Finding which of the 9 crystals that contain rhenium has a density of states near the Fermi level of 1.07 states/eV per atom, within 0.02 states/eV per atom, meant calculating the candidates one after the other, which I did with optB86b-vdW in VASP 6.6.1. Earlier calculations give the volume per atom for every candidate, and I have collected these in the following table.

| candidate | structure | volume per atom (Å³) |
|---|---|---|
| ReMoSe2S2 | P-6m2 | 18.7 |
| ReW | CsCl type | 15.4 |
| Pt3Re | I4/mmm | 15.1 |
| Re2W3 | R-3m | 15.5 |
| ReGe2 | I4/mmm | 15.3 |
| Ni2ReSi | Heusler | 12.0 |
| Re3SnC | Pm-3m | 14.3 |
| ReAsF | P-6m2 | 14.8 |
| YOs2ReSi2 | Cmmm | 16.4 |

In earlier results for crystals that contain rhenium, the ones with a larger volume per atom mostly have a lower density of states near the Fermi level, so I picked candidates with that in mind.

The first candidate was ReW, with a density of states near the Fermi level of 0.89 states/eV per atom. Being too low, the result pointed to a crystal with a smaller volume per atom. That was Re3SnC, at 14.3 Å³, with a result of 1.06 states/eV per atom. This is therefore the crystal the search was meant to find, reached after two runs.